It was to be found which of 11 films with (10-10) faces reaches an ionisation energy of 10.617 eV, within 0.100 eV. For this, the candidates were calculated one at a time with HSE06@PBE, using GPAW. All structures used here had first been relaxed with PBEsol. From earlier calculations, the following values of band gap are available for the candidates:

| candidate | crystal structure | film | band gap (eV) |
|---|---|---|---|
| GaIn3N4(10-10) | – | 12 Å, Ga at the surface | 0.89 |
| HgTe(10-10) | P3_121 | 10.4 Å | 0.93 |
| SiC(10-10) | P6_3mc | 10.7 Å, H-capped | 3.57 |
| BeO(10-10) | wurtzite | 7.0 Å | 7.26 |
| Li2HfF6(10-10) | P-31m | 17.2 Å | 9.74 |
| BaP2C(10-10) | R-3m | 7.5 Å | 1.58 |
| ZnTe(10-10) | P6_422 | 9.9 Å | 1.57 |
| LiIO3(10-10) | P6_3 | 9.4 Å | 5.27 |
| LiAgCl2(10-10) | R-3m | 6.5 Å | 2.73 |
| Ga3As2P(10-10) | P6_3mc | 6.8 Å | 1.82 |
| ZrCdN2(10-10) | R-3m | 3.8 Å | 1.02 |

Among films with (10-10) faces, earlier results indicate that the ionisation energy is mostly higher where the band gap is larger. This served as a guide in the search.

For HgTe(10-10), the first candidate, the ionisation energy came out as 5.138 eV. To bring the result up, Li2HfF6(10-10) was taken next, as its band gap of 9.74 eV is larger. It gave 10.606 eV. The tolerance is met, so this is the crystal that was being looked for.